We want to find the biaxial strain in the (0001) plane at which Sc2Ge2Te5 (P-3m1) has a band gap of 0.58 eV, to within 0.01 eV. The calculations are done with rev-vdW-DF2 in VASP 6.6.1. Keep in mind that calculations are possible at -0.75, 0, +0.75 and +1.5 % and at no other settings.

Run 1 is made at +1.5 %. Result: 0.74 eV. Because the opening run was made at an extreme setting and already gave a value that is too high, the search can only move in one direction. We continue with +0.75 %, which yields 0.70 eV. Since the last step moved toward the target but fell short, we continue in the same direction to -0.75 %, which yields 0.58 eV. With this, the target of 0.58 eV is met within the tolerance, and the search stops.